The pressure at which Ni (fcc) has the wanted density

The question is which pressure gives Ni (fcc) a density of 9.18 g/cm³, to within 0.02 g/cm³. I answered it with SevenNet-0 calculations in SevenNet. Runs are only available at 0, 3, 6 and 12 GPa.

I started at 0 GPa and got 9.06 g/cm³. Pressure raises the density. With the current value too low, that points to 3 GPa, and the run there gives 9.18 g/cm³. Close enough to 9.18 g/cm³, so that ends the search after two runs.